This entry searches for the pressure at which Na2S (antifluorite) has a volume per atom of 23.752 Å³, within 0.200 Å³. All runs use PBE in ABINIT. Runs are available only at 0, 2, 4 and 8 GPa.

The first run is at 4 GPa. It gives 21.365 Å³.

So far the value is too low. The search moves to 2 GPa because pressure lowers the volume per atom. Result: 22.446 Å³.

A straight line through the last two runs reaches the target at about -0.4 GPa. The nearest setting available is 0 GPa. It gives 23.880 Å³.

That is close enough to 23.752 Å³. Search done after three runs.